Search for a target mean nearest-neighbour distance among crystals that contain niobium

A crystal with a mean nearest-neighbour distance of 2.7430 Å within 0.0200 Å is sought among 11 crystals that contain niobium. The calculations, performed one candidate at a time, employ PET-MAD-S 1.6 in UPET.

Known values of mean atomic mass for the candidates are given below.

| candidate | mean atomic mass (u) |
|---|---|
| Nb2CS (P6_3/mmc) | 57.5 |
| Nb6AuIr (P-4m2) | 118.3 |
| Nb4Al2CN (P-3m1) | 56.5 |
| TiTa2NbAl12 (Pmmm) | 51.7 |
| LuNb4AgO12 (P-1) | 47.0 |
| Nb2AsP (Pc) | 72.9 |
| HfTa2NbSi4 (Pmm2) | 93.2 |
| TiNb3CN3 (R3m) | 47.6 |
| TiTaNbN3 (C2/c) | 60.6 |
| NbW7 (P2/m) | 172.5 |
| NbWC2 (R-3m) | 75.2 |

The choice of the next candidate is informed by earlier results for crystals that contain niobium, in which the mean nearest-neighbour distance tends to be larger where the mean atomic mass is higher.

The initial candidate, TiTaNbN3, returns a mean nearest-neighbour distance of 2.1313 Å. With the result too low, Nb6AuIr is selected for its higher mean atomic mass (118.3 u). Its calculated value is 2.6520 Å. The value lies below the target. The next candidate, NbW7, has a higher mean atomic mass of 172.5 u and gives 2.7425 Å. After three runs, NbW7 is found to meet the target, with 2.7425 Å.